**Target mean nearest-neighbour distance for V3MoSe8 (C2/m): search over the biaxial strain in the (001) plane**

At which biaxial strain in the (001) plane does the mean nearest-neighbour distance of V3MoSe8 (C2/m) reach 2.474 Å, within 0.001 Å? We answer this with PET-OMat-S calculations in UPET 0.3.1. Runs are possible only at -2.4, -1.6, -0.8 and 0 %.

The first run, at 0 %, gives 2.488 Å. The last result is too high, and stretching a crystal usually moves its atoms apart. The next setting is −0.8 %. It yields 2.481 Å. From a straight line through the last two points, the target lies at about −1.60 %. The run at −1.6 % gives 2.474 Å. This is within the tolerance, so the search ends.